**Which of the crystals that contain aluminium has the wanted formation energy**

Here the candidates are 12 crystals that contain aluminium, and the target is a formation energy of -1.521 eV/atom within 0.050 eV/atom. We compute it with MS2 in GPAW for one crystal at a time. Previous calculations have already given the mean nearest-neighbour distance of all candidates, summarised below.

| candidate | mean nearest-neighbour distance (Å) |
|---|---|
| LiAlSn (half-Heusler) | 2.77 |
| YScAl2N4 (P4mm) | 2.00 |
| Al4SeCN2 (I-42m) | 2.00 |
| ScAl2GaN4 (P4mm) | 2.01 |
| Zr3Al3Cu2Pt (P-62m) | 2.61 |
| Al3AsP2 (P3m1) | 2.38 |
| Zr3Al3Cu2Rh (P-62m) | 2.60 |
| AlPd (CsCl type) | 2.64 |
| ScAlN2 (P3m1) | 1.94 |
| AlNi (CsCl type) | 2.48 |
| AlGaSbP (P3m1) | 2.45 |
| LiAl2 (fluorite) | 2.57 |

Among crystals that contain aluminium, a larger mean nearest-neighbour distance has so far mostly gone with a higher formation energy. This guides the choice of the next candidate.

1. The first calculation, for Zr3Al3Cu2Pt, gives -0.686 eV/atom.
2. The value exceeds the target. Next is YScAl2N4, with a smaller mean nearest-neighbour distance, namely 2.00 Å. The calculation gives -1.409 eV/atom.
3. That is too high, so the next candidate has a smaller mean nearest-neighbour distance: ScAlN2, with 1.94 Å. It gives -1.496 eV/atom.

This crystal matches the target of -1.521 eV/atom, and the search ends after three runs.